## BaSrZr2O6 (Pmm2): matching a target minimum direct gap by adjusting the strain along [001] under uniaxial stress

For BaSrZr2O6 (Pmm2), we look for the strain along [001] under uniaxial stress at which the minimum direct gap comes to 5.763 eV within 0.020 eV. All runs use PBEsol0 and are done in VASP 6.6.1. All calculations start from structures relaxed earlier with PBEsol. Runs can be done at -3, -1.5, 0, +1.5 and +3 %, but not at any setting in between or beyond.

We start at 0 % and get 5.843 eV. Since the result is too high and the direction is not yet known, we make a second run at -3 %. The result is 5.705 eV.

A linear estimate from the last two runs points to about -1.7 %. We use -1.5 %, the nearest setting we can run, and obtain 5.773 eV. This lies within the tolerance, and we stop here after three runs.